## The band gap of crystals of space group C2 that contain sulfur and the search for a target value

The task is to find, among 12 crystals of space group C2 that contain sulfur, a crystal with a band gap of 1.00 eV within 0.05 eV. We calculate one candidate after another with LDA, using GPAW. The crystal structures come from an earlier relaxation with r2SCAN.

The table below lists the known mean atomic mass of each candidate.

```
candidate      mean atomic mass (u)
CaAgAuSiS4                    62.66
Sn2TeS3                       76.87
AlInCdTe2S2                   81.93
Cd4Hg2Te4SeS                 122.69
ZnAlInTe2S2                   75.21
Sn2SeS3                       68.76
Mg4Hg2Te4SeS                  93.32
Ag2HgSnSe2S2                  94.64
InCuSeS                       72.35
TiSeS                         52.97
AlAgTeS                       73.63
CdHg5Te2Se2S2                132.72
```

Among crystals of space group C2 that contain sulfur, a higher mean atomic mass mostly goes with a smaller band gap, according to earlier results. This guides which candidate I pick next.

We begin the search with Cd4Hg2Te4SeS. Its band gap comes out as 0.00 eV. The value falls short of the target. We therefore try AlInCdTe2S2, which has a lower mean atomic mass of 81.93 u, and obtain 0.97 eV. This matches 1.00 eV within the tolerance, so the search ends here after two runs.